# Determination of the biaxial strain in the (010) plane at which SiGeSn2O8 (Cmmm) attains a specified maximum zone-centre phonon frequency without LO shift

The biaxial strain in the (010) plane at which the maximum zone-centre phonon frequency without LO shift of SiGeSn2O8 (Cmmm) reaches 811.32 cm⁻¹, within 2.00 cm⁻¹, is sought. It is determined by calculations with PBEsol in VASP. Runs are limited to the following settings: -1.5, -1, -0.5 and 0 %.

The search is begun at 0 %, where 800.97 cm⁻¹ is found.

The first run was made at an extreme of the available settings, and the value obtained was too low. Only the settings on one side therefore remain, and -1 % is taken next. It gives 823.50 cm⁻¹.

A straight line through the last two runs reaches the target at about -0.46 %. The nearest available setting, -0.5 %, gives 811.53 cm⁻¹.

Agreement with the target within the tolerance is reached, and the search is closed, three runs having been made.